# Screening crystals that contain lead for a chosen linear thermal expansion coefficient at 300 K

The question here is which of 10 crystals that contain lead has a linear thermal expansion coefficient at 300 K of 8.1 ×10⁻⁶/K, within 0.8 ×10⁻⁶/K. We calculate the linear thermal expansion coefficient at 300 K one candidate at a time with PET-OMAD-S in UPET. Each candidate's Debye temperature is already known from earlier calculations, and the table collects them:

| candidate | structure | elastic Debye temperature (K) |
|---|---|---|
| YZnPb | half-Heusler | 142 |
| Sr6SnPbO2 | Fm-3m | 282 |
| CdPb3Te4 | R-3m | 149 |
| PbAs2O6 | P-31m | 411 |
| LaSn2Pb | P4/mmm | 145 |
| SrPbF4 | P4/mmm | 263 |
| CdPbTeSe | R3m | 180 |
| Y3PbC | Pm-3m | 346 |
| CaPbS2 | P4/mmm | 277 |
| Ag3Pb | Cu3Au type | 157 |

Earlier results for crystals that contain lead show that those with a higher Debye temperature mostly have a smaller linear thermal expansion coefficient at 300 K, and we use this to guide the choice. First up is YZnPb, with a linear thermal expansion coefficient at 300 K of 31.4 ×10⁻⁶/K. The result exceeds the target. The next choice, PbAs2O6, has a higher Debye temperature of 411 K and gives 7.7 ×10⁻⁶/K. That matches the target of 8.1 ×10⁻⁶/K, and we can stop after two runs.